The search concerns ZrS2 (single layer): which biaxial strain in its plane gives a maximum zone-centre phonon frequency without LO shift of 350.21 cm⁻¹, within 1.00 cm⁻¹? It is carried out with PBEsol in Quantum ESPRESSO. Only the settings -1, 0, +1 and +2 % can be used for runs.

The first run is made at 0 %. Result: 342.15 cm⁻¹. This is too low. With one run, the direction is not yet known, so a second run is made at +2 %, giving 327.22 cm⁻¹.

A straight line through the last two runs reaches the target at about -1.1 %. The nearest available setting, -1 %, gives 349.58 cm⁻¹. This is within the tolerance of the target, and the search ends.